Screening crystals of space group P-6m2 by band gap

Among 8 crystals of space group P-6m2, which one has a band gap of 0.8 eV, to within 0.1 eV? Each candidate is calculated in turn with PBE+D3(BJ), using ABINIT.

The following table gives the formation energy for each candidate, as found in earlier calculations.

| candidate | formation energy (eV/atom) |
|---|---|
| InS | -0.589 |
| GaS | -0.731 |
| AlB5Sb6 | 0.985 |
| Al2B2PN3 | -0.314 |
| B4SbN3 | 1.193 |
| AlB5As6 | 0.658 |
| AlB5P6 | 0.355 |
| Ga4PN3 | 0.335 |

Earlier results for crystals of space group P-6m2 show that those with a higher formation energy mostly have a smaller band gap, and we use this to guide the choice. Our first candidate, AlB5Sb6, gives 0.0 eV. Since the value is too low, we try Al2B2PN3, whose formation energy is lower at -0.314 eV/atom. The result is 0.8 eV. This is the crystal we were looking for, so the search stops here.